For AgMo (P4/mmm) we seek the biaxial strain in the (001) plane that brings its Fermi velocity to 5.860 ×10⁵ m/s, allowing a tolerance of 0.010 ×10⁵ m/s. The calculations are run with AM05 in SIESTA. The calculations can be carried out only at the following settings: -1.2, 0, +1.2 and +2.4 %.

The first run, at 0 %, gives 5.939 ×10⁵ m/s.

This is too high, and a single run cannot tell us which way to go, so a second run is made at -1.2 %. It gives 5.989 ×10⁵ m/s.

A linear estimate from the last two runs puts the target at roughly +1.9 %. The nearest setting we can use is +2.4 %, and there the result is 5.712 ×10⁵ m/s.

Since the target falls between the values found at 0 % and +2.4 %, we try +1.2 %, which sits between them, and obtain 5.867 ×10⁵ m/s.

This is within the tolerance, so the search stops here.

For reference, the following table gathers every run made in this exercise, in the order performed.

| strain (%) | mean Fermi velocity (×10⁵ m/s) |
|---|---|
| 0 | 5.939 |
| -1.2 | 5.989 |
| 2.4 | 5.712 |
| 1.2 | 5.867 |